Here the goal is a volume per atom of 10.394 Å³ for ZnAl4CdO8 (F-43m), to within 0.009 Å³, by adjusting the strain along [110] under uniaxial stress. I did the calculations with MACE-MPA-0 in MACE 0.3.16. The only settings I can do runs at are 0, +1.5, +3 and +4.5 %.

At 0 % the first calculation gives 10.272 Å³.
The result so far is too low, and stretching a crystal usually gives it more volume. That points to +1.5 %, and the run there gave 10.332 Å³.
A straight line through the last two runs reaches the target at about +3.0 %. The nearest setting I can use is +3 %, which gives 10.391 Å³.
That is within the tolerance, so I stopped there.

If it helps, all the runs mentioned above are collected below, oldest first.

```
strain (%)  volume per atom (Å³)
0                         10.272
1.5                       10.332
3                         10.391
```